Our goal is a crystal with a minimum direct gap of 2.0 eV, allowing 0.1 eV either way. There are 9 crystals of three elements to choose from, and each calculation, done with HSEsol in the unnamed code, covers one of them. Keep in mind that the geometries come from an earlier relaxation with r2SCAN.

Each candidate's mean atomic mass is known in advance and listed here.

```
candidate         mean atomic mass (u)
GaIn5N6 (P31m)                    60.7
Cd3SeS2 (P-3m1)                   80.1
Sc4AlN5 (Immm)                    27.7
Cd3TeS2 (P3m1)                    88.2
Zr2TiO6 (P-3m1)                   36.3
Li2PdO2 (Immm)                    30.5
LuCN (C2/m)                       67.0
ZnPbTe2 (I4/mcm)                 131.9
Ca2MgTe3 (Cc)                     81.2
```

To choose the next candidate, we use a trend from earlier results for crystals of three elements: where the mean atomic mass is higher, the minimum direct gap is mostly smaller.

We start with Li2PdO2, which gives 3.6 eV.

Too high a result points to a higher mean atomic mass, and LuCN, at 67.0 u, is calculated next, yielding 2.4 eV.

Using a linear estimate through the last two points, we aim for a mean atomic mass of about 79.2 u. That leads us to Cd3SeS2, with 80.1 u, and the result is 1.3 eV.

The search ends without finding a suitable crystal. By our rule and the values computed so far, the mean atomic mass should lie between 67.0 u and 80.1 u, yet none of the remaining candidates falls there. The closest result was for LuCN, which gave 2.4 eV.